The transverse strain of MgPbO2 (P4/nmm) is to be brought to -0.024 %, within 0.006 %, by choice of the strain along [001] under uniaxial stress. Runs at several settings are calculated with LAK in VASP. Only the settings -1.6, -0.8, +0.8 and +1.6 % can be used for the runs.

At -0.8 %, a value of 0.035 % is found in the first run. Because a crystal that is stretched in one direction usually shrinks across it, a value that is too high indicates on which side the next setting should lie. The setting +0.8 % was taken and yielded -0.022 %. With -0.022 % at +0.8 %, the target is reached. The search took two runs.